Aim: find the share of Pd replaced by Pt at which La2Al3Ga3Pd4 (P6/mmm) has a formation energy of -0.8484 eV/atom (tolerance 0.0040 eV/atom). Method: PBEsol, run in GPAW. Only 0, 25, 50, 75 and 100 % can be run, and nothing else is available.

The first calculation, at 0 %, comes out at -0.8253 eV/atom. An end setting was used first and its value is too high. Only one side is left to search, and 50 % comes next, with -0.8733 eV/atom. The last two runs, joined by a straight line, meet the target at roughly 24 %. Using 25 %, the nearest available, gives -0.8502 eV/atom. That meets the target of -0.8484 eV/atom within tolerance. No further runs needed.